This section concerns the biaxial strain in the (001) plane needed for the volume per atom of Si3Ge5 (Cm) to reach 23.232 Å³, within a tolerance of 0.050 Å³. I ran optB88-vdW calculations in CP2K at successive settings. Calculations can be carried out only at the following settings: 0, +1, +2 and +3 %.

The initial calculation at 0 % resulted in 22.573 Å³. The value obtained so far was too low. Since stretching a crystal usually gives it more volume, I chose +2 % as the next setting, which gave 23.237 Å³. This is close enough to 23.232 Å³ to fall within the tolerance, so no further runs were needed. Between the computed settings, 23.232 Å³ would be reached exactly at approximately +1.98 %.